Which of 9 crystals of space group Cm that contain phosphorus has a band gap of 0.165 eV, to within 0.040 eV? The band gap is calculated for one candidate at a time, with SCAN in VASP 6.6.1. Structural relaxation was done beforehand, with PBEsol. Each candidate is listed below together with its mean atomic mass, which is known in advance.

```
candidate    mean atomic mass (u)
Ga5In2Sb5P2                    89
Al3In2P4N                      45
WMoAs2P2                       82
Al2In3SbP4                     64
InB2PN2                        33
Al2GaIn2P5                     51
In6PN5                         66
Ga2In4As5P                     84
Al4Ga4PN7                      32
```

In earlier results for crystals of space group Cm that contain phosphorus, crystals with a higher mean atomic mass have usually had a smaller band gap. The search makes use of this trend.

1. For Ga5In2Sb5P2, the first candidate, the calculated band gap is 0.000 eV.
2. To bring the value up, we pick a crystal with a lower mean atomic mass: Ga2In4As5P, at 84 u. This gives 0.170 eV.

As this falls within the tolerance, the search ends with this crystal, after two runs in total.